For LaRu4P12 (Im-3), we look for the biaxial strain in the (001) plane that brings the mean nearest-neighbour distance to 2.3533 Å, within 0.0010 Å. The runs are done with PET-MAD-S 1.6 in UPET 0.3.1. Runs can only be done at -1.5, -1, -0.5 and 0 %. Nothing in between is available.

Starting at 0 %, the calculation returns 2.3620 Å. So far the result is too high. It is known that stretching a crystal usually moves its atoms apart. This points to -1 % as the next setting, and it gives 2.3449 Å. From a linear estimate through the last two points, the target lies near -0.51 %. The closest available setting, -0.5 %, yields 2.3535 Å. This meets the tolerance, which ends the search after three runs.